Our aim is to tune the biaxial strain in the (0001) plane until the electronic permittivity of Mg2ZnO3 (P-3m1) equals 3.751 within 0.005, with every step computed using PBEsol in VASP 6.6.1. Runs can be made at 0, +1, +2 and +3 %, but not at values in between or beyond these.

At 0 %, the initial run gives a value of 3.719.

An extreme setting was used for the first run, and the value it produced is too low. This leaves settings on one side only, and the natural next step is +2 %. That run gives 3.787.

If the last two results are joined by a straight line, the target falls at about +0.9 %. The closest setting on offer is +1 %, which gives 3.751.

This lies within the tolerance of the target, so the search ends here.